## Films that contain copper: identification of a crystal with a target work function

The task is to find which of 13 films that contain copper has a work function of 4.360 eV, within 0.030 eV. The work function is calculated for one candidate at a time with PBE in the unnamed code.

Values of mean nearest-neighbour distance for each candidate, from earlier calculations, are listed below.

| candidate | crystal structure | film | mean nearest-neighbour distance (Å) |
|---|---|---|---|
| Al2Cu(100) | – | 9 Å, Al at the surface | 2.487 |
| Co2Cu(001) | P2/m | 6.2 Å | 2.434 |
| NiCuAgSn(110) | F-43m | 8.9 Å | 2.631 |
| Cu2Au2SiSn3(010) | – | 11 Å, Si at the surface | 2.604 |
| CoCu3(110) | Fm-3m | 6.1 Å | 2.453 |
| Ca3Cu2Cl2O4(101) | I4/mmm | 3.8 Å | 2.183 |
| CuSn4(110) | Ccce | 5.7 Å | 2.719 |
| Cu3AuSn4(010) | C2/m | 4.3 Å | 2.592 |
| Al4CuIr(11-20) | R-3m | 8.3 Å | 2.478 |
| Al3Cu2Ag(001) | – | 13 Å, Ag at the surface | 2.573 |
| Ni2Cu5(11-20) | R-3m | 6.3 Å | 2.450 |
| Hf2CuPt(110) | P4/mmm | 4.7 Å | 2.691 |
| Al5Cu5Ag3Ir2(100) | – | 8 Å, Ir at the surface | 2.548 |

For films that contain copper, earlier results indicate that a larger mean nearest-neighbour distance mostly goes with a smaller work function. The next candidate is chosen on this basis. Starting with Cu2Au2SiSn3(010), the result is 4.701 eV. The result exceeds the target. The next candidate has a larger mean nearest-neighbour distance: Hf2CuPt(110) (2.691 Å), which gives 4.011 eV. A linear estimate from the last two results gives a mean nearest-neighbour distance of roughly 2.647 Å. The closest remaining candidate is NiCuAgSn(110) (2.631 Å), with a result of 4.349 eV. This crystal is the one sought, and the search ends.